Task: find the strain along [001] under uniaxial stress at which the volume per atom of Y2Sc2AlIn3N8 (P2) reaches 12.773 Å³ within 0.004 Å³, using CHGNet 0.3.0 calculations in the chgnet package. The available settings are -1.5, -0.75, 0, +0.75 and +1.5 %, and no others.

The run at 0 % comes out at 12.812 Å³. The current value is too high. As stretching a crystal usually gives it more volume, -0.75 % is the setting to try next. It gives 12.792 Å³. Drawing a straight line through the last two results gives roughly -1.46 %. The closest setting, -1.5 %, yields 12.775 Å³. The result is close enough to 12.773 Å³, so the search is complete after three runs.